We look for the biaxial strain in the (010) plane at which the mean nearest-neighbour distance of Sc7InN8 (C2/m) reaches 2.2103 Å, within 0.0010 Å, using r2SCAN+D3(BJ)-ATM in the unnamed code. Only the settings -1, -0.5, 0, +0.5 and +1 % are available for runs.

First, at 0 %: 2.2250 Å.

The value so far is too high. Since stretching a crystal usually moves its atoms apart, the next run uses -1 %, which gives 2.2107 Å. Since this falls within the tolerance, no further run is needed.